# Finding the biaxial strain in the (0001) plane that gives AlPO4 (P6_3mc) a chosen in-plane stress

For AlPO4 (P6_3mc), we look for the biaxial strain in the (0001) plane that gives an in-plane stress of -5.113 GPa, to within 0.500 GPa. Each run is a PBE+D4 calculation in CP2K. The choice is restricted to -2.4, -1.2, +1.2 and +2.4 %, since these are the only settings at which a run can be made.

The first run, at -1.2 %, gives -2.422 GPa. So far the value is too high. Physics gives a clear hint here: more stretching needs more tensile stress. Following that hint, we move to -2.4 % and obtain -4.865 GPa. This meets the tolerance, and no further runs are needed.